Setting the pressure to reach a target density in ReWO6 (P4/mmm)

Using vdW-DF-cx in SIESTA 5.4.2, we searched for the pressure at which ReWO6 (P4/mmm) has a density of 7.313 g/cm³, within 0.010 g/cm³. Only 0, 3, 6 and 9 GPa are available as settings for the runs.

The run at 0 GPa gives 7.148 g/cm³.

The current result is too low. Because pressure raises the density, the search moved to 6 GPa, which gave 7.311 g/cm³.

The target was 7.313 g/cm³, and this result is within the tolerance. The search ended after two runs.